Which of 14 crystals of the Cu3Au type comes to a density of 16.638 g/cm³, within 0.300 g/cm³? Calculations with LDA in GPAW 26.7.0, made one candidate at a time, answer this. The following table gives the known mean atomic mass for every candidate.

```
candidate  mean atomic mass (u)
LuAl3                      64.0
Ag3Rh                     106.6
TiPd3                      91.8
LuIn3                     129.9
ZrGa3                      75.1
LaTl3                     188.0
LuTl3                     197.0
MgAg3                      87.0
LuGa3                      96.0
MnNi3                      57.8
Ti3Hg                      86.0
AuRh3                     126.4
NbW3                      161.1
CaIn3                      96.1
```

Among crystals of the Cu3Au type, a higher mean atomic mass has mostly gone with a higher density in earlier results. This guided the choice of candidates.

A first calculation for MnNi3 gave 9.292 g/cm³. To bring the value up, I chose NbW3, whose mean atomic mass is higher at 161.1 u. Its result was 16.630 g/cm³. This crystal is the one that was sought, and the search ended after two runs.